## A screen of crystals that contain fluorine for a chosen heat capacity at 300 K

Which of 11 crystals that contain fluorine has a heat capacity at 300 K of 24.2 J/(K·mol of atoms), within 0.1 J/(K·mol of atoms)? We calculate the heat capacity at 300 K one candidate at a time with PBEsol in VASP 6.6.1.

Known values of mean atomic mass for all candidates:

| candidate | structure | mean atomic mass (u) |
|---|---|---|
| NaF | rock salt | 21.0 |
| CaF2 | Pnma | 26.0 |
| BaAgTeF | P4/nmm | 97.9 |
| PbClF | P4/nmm | 87.2 |
| BaIF | P4/nmm | 94.4 |
| Sr3PbF8 | Pm-3m | 51.8 |
| LiHF2 | R-3m | 11.5 |
| Ca3PbF8 | Pm-3m | 40.0 |
| Ba3SrF8 | Pm-3m | 54.3 |
| Ba3PbF8 | Pm-3m | 64.3 |
| SrIF | P4/nmm | 77.8 |

The choice is guided by earlier results for crystals that contain fluorine: where the mean atomic mass is higher, the heat capacity at 300 K is mostly higher as well.

Starting from CaF2, the calculated heat capacity at 300 K is 22.5 J/(K·mol of atoms). With the result too low, we turn to Sr3PbF8, which has a higher mean atomic mass (51.8 u). Result: 23.6 J/(K·mol of atoms). A linear estimate based on the last two results gives a mean atomic mass of about 65.9 u. Of the remaining crystals, Ba3PbF8 is closest at 64.3 u, and its result is 24.2 J/(K·mol of atoms). With this result, the crystal that was looked for is found after three runs.